Goal: a mean nearest-neighbour distance of 2.426 Å, to within 0.030 Å. The candidates are 13 crystals of four elements. PET-OMAD-S calculations in UPET are run for one at a time.

For every candidate, the mean atomic mass is known in advance:

| candidate | structure | mean atomic mass (u) |
|---|---|---|
| YAlIn2N4 | Pm | 50.2 |
| Zn3Be3Se2S4 | Cm | 42.4 |
| SiGeSn4P8 | Pm | 58.8 |
| Al3In2SbAs4 | Cm | 73.2 |
| ZnGaTlO4 | R3m | 57.6 |
| Ga2CuAgSe4 | I-42m | 78.3 |
| Mg2SnPBr3 | P4/mmm | 62.6 |
| NaGaSi2O6 | C2/c | 24.5 |
| Sr6CSN2 | P4/mmm | 59.8 |
| Si5GeSnC5 | R3 | 32.7 |
| Ba2Hf2SiCl5 | Immm | 83.7 |
| Lu4Sb2AsP | P2/m | 131.2 |
| Zn4TeSe2S | Amm2 | 72.4 |

For crystals of four elements, earlier results help. When the mean atomic mass is higher, the mean nearest-neighbour distance is mostly larger as well. The choice follows this trend. For YAlIn2N4, the first candidate, the calculation gives 2.040 Å. The value is below the target. Next is Ga2CuAgSe4, with a higher mean atomic mass of 78.3 u. It gives 2.418 Å. It meets the tolerance. This crystal is the answer, found after two runs.